We searched 12 crystals of space group C2/c for a volume per atom of 13.13 Å³ within 0.60 Å³, running PBEsol in Quantum ESPRESSO 7.5 on one candidate at a time.

Below is the mean atomic mass of each candidate, which was known before the search.

| candidate | mean atomic mass (u) |
|---|---|
| YTaO4 | 55.6 |
| Sc2Al2InN5 | 32.9 |
| Y2ZrO5 | 43.6 |
| CO2 | 14.7 |
| SrC2S2N2 | 29.1 |
| Al2SiO5 | 20.3 |
| Cd2P3I | 74.1 |
| MgZnGe2O6 | 33.1 |
| Ti3CN2 | 30.6 |
| LiNbO3 | 29.6 |
| CaCrCl5 | 38.5 |
| Nb2O2F3 | 39.3 |

Earlier results for crystals of space group C2/c showed that those with a higher mean atomic mass mostly had a larger volume per atom, and this guided the choice.

We started with CO2, which gave 7.71 Å³. To bring the value up, we picked Ti3CN2, with a higher mean atomic mass of 30.6 u, and obtained 9.48 Å³. The result was below the target, so Nb2O2F3 came next, at a higher mean atomic mass of 39.3 u. It gave 12.79 Å³. That matched the target of 13.13 Å³, so the search stopped after three runs.